Screening films with (110) faces by electron affinity

Among 13 films with (110) faces, the task is to find one with an electron affinity of 3.444 eV, within 0.100 eV. Candidates were run with HSE06 in VASP 6.6.1, one by one. The crystal structures were relaxed beforehand with PBEsol, a different method from the one used for the values here. The table lists the band gap of the candidates, as obtained in earlier calculations.

```
candidate      crystal structure                    film  band gap (eV)
ZnS(110)             zinc blende                   9.5 Å           3.67
Cu5I2Cl3(110)                  –   9 Å, I at the surface           2.02
CaTe(110)              rock salt                   8.9 Å           2.44
CaHF(110)           half-Heusler                  11.5 Å           4.79
BeSe(110)            zinc blende                   5.4 Å           2.65
Zn2TeSe(110)                   –  8 Å, Te at the surface           2.61
Pb2SeS(110)                 P4mm                  15.3 Å           1.14
TiSiO4(110)                 Imm2                  14.6 Å           1.96
GeS2(110)                  I-42d                   7.9 Å           3.00
BaTe(110)              rock salt                  14.7 Å           2.03
Ba2YNbO6(110)                  –   9 Å, O at the surface           3.55
RbBr(110)              CsCl type                   8.6 Å           4.65
GaAgSe2(110)               I-42d                   6.3 Å           2.15
```

Within films with (110) faces, the band gap and the electron affinity have mostly moved in opposite directions in earlier results: a larger band gap, a smaller electron affinity. That helps decide where to look. The search begins with CaHF(110), which gives 0.888 eV. Since the value is too low, the next candidate should have a smaller band gap. That is CaTe(110), at 2.44 eV, and it yields 2.415 eV. The value falls short, which points to a crystal with a smaller band gap. Next is Pb2SeS(110) (1.14 eV), giving 3.484 eV. That settles it. This crystal is the one looked for, after three runs in total.